Locating a target electron affinity among films with (010) faces

One at a time, candidates from 11 films with (010) faces are calculated with RPBE in VASP 6.6.1 until one shows an electron affinity of 1.63 eV, within 0.10 eV. The crystal structures had been relaxed beforehand with PBEsol. The table below lists the band gap of each candidate, taken from calculations made earlier.

```
candidate       crystal structure    film  band gap (eV)
TaAlO4(010)                  C2/c   5.0 Å            3.2
PbF2(010)                    Pnma   5.8 Å            4.4
InAlN2(010)                Pmc2_1  17.3 Å            1.1
Ba2LaTaO6(010)               C2/m  12.1 Å            2.3
Nb2O5(010)                   Pmmn  12.9 Å            1.3
PtGeO3(010)                    Cc  17.6 Å            0.5
Sc3In2N5(010)                Immm   4.6 Å            1.1
Rb2S(010)                    Pnma  10.1 Å            1.5
Ge2SeS(010)                    Cm   7.7 Å            0.9
PtI2(010)                  P2_1/c  12.8 Å            0.5
Pb6SeS5(010)                 C2/m  18.9 Å            0.2
```

Earlier results for films with (010) faces show that those with a larger band gap mostly have a smaller electron affinity. This relation guides the choice among the candidates. TaAlO4(010) is taken first, with a result of 3.34 eV. The value exceeds the target, so the search moves to a larger band gap, taking PbF2(010) (4.4 eV). Its result is 1.56 eV. The value matches 1.63 eV within the tolerance, so this is the crystal sought.